Here we search for the strain along [010] under uniaxial stress at which the mean nearest-neighbour distance of NiCu5Sn2 (Pmm2) equals 2.620 Å to within 0.001 Å, using PBE in the unnamed plane-wave code. We can only run the calculation at -1.6, -0.8, 0, +0.8 and +1.6 %.

We start at 0 %, which gives 2.628 Å. So far the result is too high. We know that stretching a crystal usually moves its atoms apart, and that points the search toward -0.8 %. The run with -0.8 % gave 2.624 Å. The linear estimate from the last two runs is about -1.60 %. The nearest setting we can use is -1.6 %, and it gives 2.620 Å. That is within the tolerance, so the search stops here.